**Finding the thickness of a film with (11-20) faces that gives GaP (wurtzite) the right ionisation energy**

The aim here is to find the thickness of a film with (11-20) faces at which the ionisation energy of GaP (wurtzite) reaches 5.50 eV, within 0.01 eV. Calculations with PBE in GPAW provide the answer. The crystal structures used here had previously been brought to equilibrium with PBEsol. Because runs can only be performed at 3.8, 5.7, 7.7 and 9.6 Å, the question comes down to choosing among these settings.

Starting at 3.8 Å, the calculation returns 5.67 eV.

The search began at the edge of the range, where the result turned out too high. That narrowed the options to settings on one side only, and the following run, with 5.7 Å, gives 5.61 eV.

Heading the right way but not yet far enough, the search pushes on to 7.7 Å, where the result is 5.50 eV.

This result is close enough to the target of 5.50 eV, and the search stops.